Here the question is which crystal among 14 crystals that contain aluminium reaches a transverse speed of sound of 2.174 km/s, within 0.090 km/s. We calculate the transverse speed of sound candidate by candidate with PET-OMat-S in UPET 0.3.1.

The table below lists the mean nearest-neighbour distance of every candidate, taken from earlier calculations.

```
candidate      structure  mean nearest-neighbour distance (Å)
Al4Co3Ni              R3                               2.3953
Al2NiS4             C2/m                               2.3813
YAlInN3             P3m1                               2.2517
NbCrAlC           P6_3mc                               2.2154
Al4Ga2Sb3P3           Pm                               2.4808
Al4CuPd           P4/mmm                               2.5362
YAl2InN4           P-42m                               2.0142
Al2B2P3N            Fmm2                               1.8768
Al9Co4Ni2             R3                               2.4324
TiTaAlRu            P4mm                               2.7002
AlCd2AgS4          I-42m                               2.3895
Al5As4P              R3m                               2.4501
AlGa2In3Te4S4         Pm                               2.5898
AlNi              P4/mmm                               2.4992
```

Among crystals that contain aluminium, earlier results show that the transverse speed of sound is mostly lower when the mean nearest-neighbour distance is larger, which gives us a sensible order in which to test the candidates.

1. As a first candidate we take NbCrAlC, which gives 4.249 km/s.
2. Because the value is above the target, we look for a larger mean nearest-neighbour distance and take AlGa2In3Te4S4 (2.5898 Å). Its result is 1.131 km/s.
3. A straight line through the last two results puts the target at a mean nearest-neighbour distance of about 2.4646 Å. Nearest remaining: Al5As4P (2.4501 Å), which gives 3.487 km/s.
4. A straight line through the last two results puts the target at a mean nearest-neighbour distance of about 2.5280 Å. Of the candidates left, Al4CuPd is closest, at 2.5362 Å. It gives 3.152 km/s.

We were looking for a crystal that meets the target of 2.174 km/s, and four runs have not produced one. Following the rule that guided the search and taking the results so far into account, such a crystal would need a mean nearest-neighbour distance somewhere between 2.5362 Å and 2.5898 Å. None of the candidates still untried lies in that range, so the search closes here, with the 3.152 km/s of Al4CuPd as the closest result.